Among 13 crystals of space group Pm-3m, we seek one with a transverse speed of sound of 1.981 km/s ± 0.100 km/s, computing candidates in turn with r2SCAN using the unnamed plane-wave code.

The mean atomic mass, already known, is listed for each candidate:

```
candidate,mean atomic mass (u)
Sc3HfN4,46.2
La3AlN,91.5
LaB6,29.1
CeZr3O8,45.1
Pb4SeS3,125.5
Ca3GeP,44.8
Sn3PbSe4,109.9
Ca3TaO4,45.6
Ca3GeN,41.4
K4ICl3,48.7
CdPb3Te4,155.6
ZnCd3O4,58.3
Cs3RbH4,61.0
```

Guided by earlier results, in which crystals of space group Pm-3m with a higher mean atomic mass mostly show a lower transverse speed of sound, the search proceeds accordingly.

The calculation begins with LaB6 and yields 5.455 km/s.

The value is too high. Pb4SeS3, with a higher mean atomic mass (125.5 u), gives 2.013 km/s.

This is the crystal sought, found after two runs.